Searching crystals that contain magnesium for a chosen volume per atom

Among 11 crystals that contain magnesium, one was sought with a volume per atom of 10.17 Å³, within 1.00 Å³. The PBE calculations, run in VASP, took one candidate at a time. Before the search, the mean atomic mass was on hand for all candidates:

```json
[
  {"candidate": "MgTe5 (P-6m2)", "mean atomic mass (u)": 110.38},
  {"candidate": "Mg3Re2 (Pm-3m)", "mean atomic mass (u)": 89.07},
  {"candidate": "MgCd2Te3 (P3m1)", "mean atomic mass (u)": 105.32},
  {"candidate": "MgC (Cmcm)", "mean atomic mass (u)": 18.16},
  {"candidate": "Mg2C (Cmcm)", "mean atomic mass (u)": 20.21},
  {"candidate": "MgF (zinc blende)", "mean atomic mass (u)": 21.65},
  {"candidate": "Mg2Ge2N (P-3m1)", "mean atomic mass (u)": 41.58},
  {"candidate": "MgSiN2 (Pna2_1)", "mean atomic mass (u)": 20.10},
  {"candidate": "Mg3Se4 (Cmmm)", "mean atomic mass (u)": 55.54},
  {"candidate": "Mg2CdTe3 (P1)", "mean atomic mass (u)": 90.64},
  {"candidate": "MgI2 (R3m)", "mean atomic mass (u)": 92.70}
]
```

Earlier results for crystals that contain magnesium showed that those with a higher mean atomic mass mostly had a larger volume per atom, and this guided the choice. The calculation for Mg2Ge2N, the first candidate, gave 16.25 Å³. Since the value was above the target, MgF was tried next, with a lower mean atomic mass of 21.65 u. The result was 15.99 Å³. That was too high, so the next candidate had a lower mean atomic mass: MgC, with 18.16 u. It gave 10.32 Å³. With that result, the search had found its crystal after three runs.